Aim: a crystal among 10 crystals that contain selenium with a density of 5.24 g/cm³, within 0.10 g/cm³. Method: PBE+D3(BJ) in VASP, one candidate at a time.

The mean atomic mass is already known for each candidate:

| candidate | structure | mean atomic mass (u) |
|---|---|---|
| NiPSeS2 | C2 | 46.6 |
| NbW3SeS7 | P3m1 | 79.0 |
| Ga3InSe4 | Cm | 80.0 |
| Re2TeSe3 | P3m1 | 122.8 |
| Ti2Sn3Se10 | C2/m | 82.8 |
| GaIn5Se6 | Cm | 93.1 |
| TiTeSe | P-3m1 | 84.8 |
| Sc2Sb2Te3Se3 | R3m | 95.3 |
| VPt2Se6 | C2/m | 101.7 |
| Mo3Te2Se3S | Cm | 90.2 |

In earlier results for crystals that contain selenium, the ones with a higher mean atomic mass have mostly shown a higher density. This guides which candidate I try next. Run 1: Re2TeSe3, with a density of 9.95 g/cm³. Too high. The next candidate has a lower mean atomic mass: Ga3InSe4 (80.0 u). The result is 5.17 g/cm³. That matches the target of 5.24 g/cm³ within the tolerance, and I stop after two runs.